For GaN (zinc blende), we look for the biaxial strain in the (110) plane at which the band gap equals 2.047 eV within a tolerance of 0.030 eV. The answer is found by running r2SCAN+D4 calculations in VASP 6.6.1 at several settings. The settings available for runs are 0, +1, +2 and +3 %, and each run uses exactly one of them.

At +2 %, the starting point, the calculation yields 1.850 eV. This is too low, and a single run does not show which way to move, so a second run is made at 0 %, which gives 2.195 eV. From a straight line through the previous two points, the target should lie at about +0.9 %. The run at +1 %, the closest setting available, returns 2.027 eV. This is within the tolerance of the target, so the search ended here after three runs.